A target longitudinal speed of sound among crystals that contain zirconium

The task is to find, among 10 crystals that contain zirconium, one whose longitudinal speed of sound is 7.018 km/s, within 0.100 km/s. Candidates are calculated one after another with PET-OMAD-S in UPET 0.3.1.

For each candidate, the mean nearest-neighbour distance from earlier calculations is listed here.

| candidate | structure | mean nearest-neighbour distance (Å) |
|---|---|---|
| Zr2SiGeO8 | I-4 | 1.789 |
| ScZrCo4Si4 | Cmmm | 2.350 |
| ZrHfTi2Si3Ge | Pm | 2.547 |
| ZrHfIn2 | Pmc2_1 | 2.842 |
| ZrCo2Si2 | I4/mmm | 2.349 |
| Zr3Si2GeN8 | Pm | 1.858 |
| ZrHfTi2Nb2N6 | P3m1 | 2.167 |
| ZrMo3C2N2 | P-3m1 | 2.178 |
| ZrInNi2 | Heusler | 2.698 |
| ZrPt | Cmcm | 2.750 |

We choose candidates with one rule in mind: in earlier results for crystals that contain zirconium, those with a larger mean nearest-neighbour distance mostly had a lower longitudinal speed of sound. First up is ZrHfIn2, which gives 4.173 km/s. That's too low, so next is a crystal with a smaller mean nearest-neighbour distance: ZrHfTi2Nb2N6, at 2.167 Å. It gives 7.363 km/s. From the last two results, a linear estimate places the target at a mean nearest-neighbour distance of about 2.240 Å. Among the candidates left, ZrMo3C2N2 with 2.178 Å is nearest. It gives 7.808 km/s. The result for ZrMo3C2N2 moved away from the target, against the rule of thumb, so the mean nearest-neighbour distance is not all that counts. The search goes on. Because the result was too high, I looked for a larger mean nearest-neighbour distance and chose ZrCo2Si2 at 2.349 Å. I got 6.955 km/s. This crystal meets the target, and the search ends after four runs.